Our question is at what pressure the mean nearest-neighbour distance of ZnBeGe2N4 (I-4) reaches 1.8486 Å, allowing a tolerance of 0.0009 Å. To answer it, we run calculations with PET-OMat-S in UPET. Only 0, 1.5, 3 and 4.5 GPa are available as settings for the runs, and any answer must be chosen from among them.

The first run is made at 0 GPa and gives a value of 1.8550 Å. Because the current value is too high, we need to push it the other way. Here a basic physical fact helps: pressure usually brings the atoms closer together. Following it, we choose 3 GPa and obtain 1.8428 Å. A linear estimate from the last two runs points to roughly 1.6 GPa. The nearest setting we can use is 1.5 GPa, which gives 1.8488 Å. This is close enough to 1.8486 Å to count as a match, so no further runs are needed. In total we made three runs.

All the runs from this walk-through are gathered in the next table, listed from first to last.

```
pressure (GPa)  mean nearest-neighbour distance (Å)
0                                            1.8550
3                                            1.8428
1.5                                          1.8488
```